Finding the pressure at which Zr2Pb4Sb2O13 (Imm2) attains a chosen lattice parameter b

This section concerns the pressure needed for the lattice parameter b of Zr2Pb4Sb2O13 (Imm2) to reach 7.4383 Å, within a tolerance of 0.0100 Å. I ran r2SCAN calculations in VASP at successive settings. Calculations can be carried out only at the following settings: 0, 3, 6 and 9 GPa.

The first run, at 0 GPa, gave 7.5824 Å. Given that pressure usually shortens the lattice parameters, and that the value so far was too high, the appropriate next setting was 3 GPa. At this setting I found 7.5223 Å.

A linear estimate from the last two runs places the target near 7.2 GPa. I therefore ran at 6 GPa, the closest setting available, and obtained 7.4679 Å. From a linear estimate through the last two points, the target should lie at roughly 7.6 GPa. I chose 9 GPa as the nearest available setting, which gave 7.4176 Å. For the adjacent settings 6 GPa and 9 GPa, the results enclose 7.4383 Å but remain outside the tolerance. I found the closest agreement for 9 GPa, with 7.4176 Å. Linear interpolation between 6 GPa and 9 GPa suggests that the target corresponds to about 7.8 GPa.